Finding the biaxial strain in the (0001) plane that gives TaVSiC (R3m) a chosen mean nearest-neighbour distance

For TaVSiC (R3m), we search for the biaxial strain in the (0001) plane that brings the mean nearest-neighbour distance to 2.2352 Å, accepting any result within 0.0007 Å. All runs use PBE in GPAW. Runs are available at 0, +0.75, +1.5 and +2.25 % and at no other settings.

Starting at 0 %, we get a result of 2.2299 Å. The value obtained so far is too low. Since stretching a crystal usually moves its atoms apart, the next run uses +0.75 %, which gives 2.2331 Å. A straight line through the last two runs reaches the target at about +1.24 %. The nearest available setting is +1.5 %, which gives 2.2365 Å. The search ends without a match. The target of 2.2352 Å falls between the results of +0.75 % and +1.5 %, which are adjacent among the available settings, yet neither comes within the tolerance. Of the two, +1.5 % is closer, at 2.2365 Å, and linear interpolation puts the target near +1.21 %.